Using PET-OMat-S in UPET 0.3.1, we look for the pressure that gives TaCoRhRu (Pmmm) a density of 13.63 g/cm³, within 0.02 g/cm³. We are restricted to the settings 0, 2.5, 5 and 7.5 GPa, since these are the only ones for which calculations can be run.

At 0 GPa, the starting point, the result is 13.25 g/cm³.

The value so far is too low. Since pressure raises the density, the next setting lies on the side that corrects this, and it is 2.5 GPa. It gives 13.38 g/cm³.

Drawing a straight line through the last two results, we expect the target at about 7.3 GPa. The closest setting we can use is 7.5 GPa. It gives 13.64 g/cm³.

The target of 13.63 g/cm³ is thus met within the tolerance, and the search ends.